## Finding a crystal with a set effective hole mass among crystals of space group I-42m

Among 10 crystals of space group I-42m, we look for one with an effective hole mass of 0.236 mₑ, within 0.040 mₑ. The effective hole mass is calculated with r2SCAN in VASP 6.6.1 for one candidate after another. Earlier calculations give the following values of minimum direct gap for the candidates.

```
candidate   minimum direct gap (eV)
CaHf2PbO6                       3.9
GaCd2AuS4                       0.8
ZnBeSi2As4                      1.0
GaCd2CuS4                       1.0
In4AsP3                         0.8
GaCd2AgS4                       1.4
MgZn3O4                         1.8
KLaHf2O6                        4.6
Cu2AgPSe4                       0.5
BaHfAl2O6                       3.9
```

We let earlier results for crystals of space group I-42m guide the choice. In those, a larger minimum direct gap mostly came with a larger effective hole mass. The first candidate is GaCd2AuS4, and its effective hole mass comes out as 0.407 mₑ. This is too high, so we turn to a crystal with a smaller minimum direct gap: Cu2AgPSe4, whose minimum direct gap is 0.5 eV. It gives 0.209 mₑ. This is the crystal we were looking for, and the search ends here after two runs.